# Finding the biaxial strain in the (001) plane that gives Ni5Pd3 (I4/mmm) a chosen volume per atom

In this example, the question is at which biaxial strain in the (001) plane the volume per atom of Ni5Pd3 (I4/mmm) reaches 12.663 Å³, within 0.010 Å³. To answer it, we run calculations with PBE in Quantum ESPRESSO 7.5. Keep in mind that runs can only be done at the following settings: -1, -0.5, 0, +0.5 and +1 %.

To begin, a run at -1 % yields 12.630 Å³.

So far the value is too low. Since stretching a crystal usually gives it more volume, the next setting should lie on the side this points to, so we try -0.5 %. It gives 12.681 Å³.

Here no available setting hits the target. Between -1 % and -0.5 %, two neighbours, the results fall on either side of 12.663 Å³, and both miss the tolerance. The nearest result comes from -0.5 %: 12.681 Å³. A straight-line estimate puts the target at about -0.68 %.